### Searching among crystals of space group I4/m for a given density

The search concerns 15 crystals of space group I4/m, and the goal is a density of 4.8 g/cm³, within 0.4 g/cm³. With HSE06 in the unnamed plane-wave code, the candidates are calculated one at a time. The following table gives the mean atomic mass, known already, for all candidates.

\begin{tabular}{lr}
\hline
candidate & mean atomic mass (u) \\
\hline
Ga2Te5 & 111 \\
Hf5Te4 & 156 \\
Sr2ZnWO6 & 52 \\
Hf5Se4 & 134 \\
Ba2AgSbO6 & 60 \\
Sr5TeSe4 & 88 \\
Sr2AgSbO6 & 50 \\
Sr2CaRuO6 & 41 \\
CrPd4 & 96 \\
Ni4Mo & 66 \\
Hf5S4 & 113 \\
Ca2TiPtO6 & 42 \\
TaPt4 & 192 \\
Mg4VO5 & 23 \\
Ta4Nb & 163 \\
\hline
\end{tabular}

For crystals of space group I4/m, earlier results link a higher mean atomic mass to a higher density in most cases. The choice of the next candidate follows this rule.

The search starts with Hf5Se4. Its density is 10.5 g/cm³.

Being too high, the value points to a lower mean atomic mass. Accordingly, Ni4Mo (66 u) is calculated next, giving 9.8 g/cm³.

Above the target as it is, this result calls for a crystal with a lower mean atomic mass. The choice falls on Mg4VO5, with 23 u, which gives 4.0 g/cm³.

A linear estimate from the two latest results places the target near a mean atomic mass of 29 u. Among the remaining candidates, Sr2CaRuO6 (41 u) is closest, and its result is 5.1 g/cm³.

This crystal is the one sought, and the search ends after four runs.